We want the volume per atom of YScTa2O8 (P2) to come to 12.154 Å³, give or take 0.010 Å³, by changing the biaxial strain in the (001) plane. Each run is a calculation with PBEsol in VASP 6.6.1. Only the following settings are available for runs: 0, +0.5, +1 and +1.5 %.

A first calculation at 0 % yields 12.073 Å³.
Because stretching a crystal usually gives it more volume, a result that is too low points toward +1 %. Running at +1 %, we obtain 12.225 Å³.
If the value changes linearly, the target lies at about +0.53 %. So we take +0.5 %, the nearest setting, and find 12.150 Å³.
That is within the tolerance, and the search is complete.